The aim of this search is to find which of 9 crystals that contain zirconium has a maximum zone-centre phonon frequency without LO shift of 187 cm⁻¹, within 10 cm⁻¹. The maximum zone-centre phonon frequency without LO shift is calculated for one candidate at a time with r2SCAN in the unnamed code. Earlier calculations provide the volume per atom for every candidate, as set out in the following table.

```
candidate           volume per atom (Å³)
ZrO2 (P4_2/nmc)                   11.302
ZrW3N4 (Pm-3m)                    10.563
ZrAl6W (P4/mmm)                   16.007
ZrRu (CsCl type)                  17.320
ZrB (rock salt)                   14.809
ZrTiCo2P2 (P-4m2)                 14.272
ZrTiNi2 (Heusler)                 14.857
Zr3Ag (Cu3Au type)                21.276
Zr2TiTaN4 (P4/mmm)                11.100
```

Within crystals that contain zirconium, earlier results suggest that the maximum zone-centre phonon frequency without LO shift is mostly lower where the volume per atom is larger. The candidates are chosen with this in mind. The search started from ZrTiNi2, for which the calculated maximum zone-centre phonon frequency without LO shift is 229 cm⁻¹. The last result is too high, so a crystal with a larger volume per atom was taken next: ZrAl6W, with a volume per atom of 16.007 Å³. It gave 374 cm⁻¹. Against expectation, the value for ZrAl6W lies further from the target, so the volume per atom cannot account for everything. The search is continued nonetheless. Since the value exceeds the target, the next candidate was chosen with a larger volume per atom. This is Zr3Ag, at 21.276 Å³, and the result was 189 cm⁻¹. This crystal is therefore the one sought, and the search is concluded after three runs.